## Finding the biaxial strain in its plane that gives SnSeS (single layer) a set maximum zone-centre phonon frequency without LO shift

The task: find the biaxial strain in its plane that gives SnSeS (single layer) a maximum zone-centre phonon frequency without LO shift of 310.77 cm⁻¹, within 1.00 cm⁻¹. We calculate with PBEsol in GPAW 26.7.0. Our data set gives results at -1.2, 0, +1.2 and +2.4 % only.

We begin with 0 %. This gives 326.81 cm⁻¹. The result lies too high. A single run cannot show the trend. We test +1.2 % and get 318.76 cm⁻¹.

We draw a straight line through the last two results. It hits the target near +2.4 %. We run at +2.4 %, the closest setting, and get 310.52 cm⁻¹. That is close enough to 310.77 cm⁻¹, and we stop here after three runs.